## Matching a required minimum direct gap within a set of sheets that contain phosphorus

The question is which of 17 sheets that contain phosphorus has a minimum direct gap of 1.31 eV, within 0.09 eV. The minimum direct gap is calculated for one candidate at a time with PBE+D3(BJ) in GPAW.

Earlier calculations provide mean nearest-neighbour distance for all candidates, as summarised below.

```
candidate,form,mean nearest-neighbour distance (Å)
PtPI,single layer,2.5585
P2Se3,3 layers,2.3063
As4P3I3,single layer,2.5504
Pd3P2S8,3 layers,2.1179
B4PN3,5 layers,1.5125
ZnPS3,3 layers,2.1424
AgSbP2Se6,2 layers,2.3277
ZnCdP2S6,2 layers,2.1601
Zn2PI,2 layers,2.4062
AsP,2 layers,2.3072
GeP,3 layers,2.3625
MoPBr,single layer,2.5105
ZrPI,2 layers,2.6974
InCuP2Se6,single layer,2.3156
ZrPCl,2 layers,2.5761
ZnAl2P2I2,2 layers,2.4124
AsPTeSe2,2 layers,2.5126
```

The choice was guided by a trend seen in earlier results for sheets that contain phosphorus: a larger mean nearest-neighbour distance mostly comes with a smaller minimum direct gap.

Starting with ZrPI, a value of 0.81 eV is found.

Too low a value is obtained, so the search moves to a smaller mean nearest-neighbour distance. AsPTeSe2, at 2.5126 Å, gives 0.36 eV.

For AsPTeSe2, the result went the wrong way despite its mean nearest-neighbour distance. Other factors besides mean nearest-neighbour distance clearly play a part, so further candidates are calculated. To bring the result up, ZnCdP2S6 was tried, having a smaller mean nearest-neighbour distance of 2.1601 Å. It gives 2.43 eV.

The linear estimate based on the last two points gives a mean nearest-neighbour distance of about 2.3508 Å. Among the candidates not yet calculated, GeP is closest at 2.3625 Å. It gives 0.80 eV.

A straight line through the last two results puts the target at a mean nearest-neighbour distance of about 2.2992 Å. Of the remaining candidates, P2Se3 comes nearest (2.3063 Å), and it gives 1.66 eV.

This is too high, so a crystal with a larger mean nearest-neighbour distance is taken next: AgSbP2Se6, with a mean nearest-neighbour distance of 2.3277 Å. It gives 1.36 eV.

The search therefore stops here, since this is the crystal that was sought.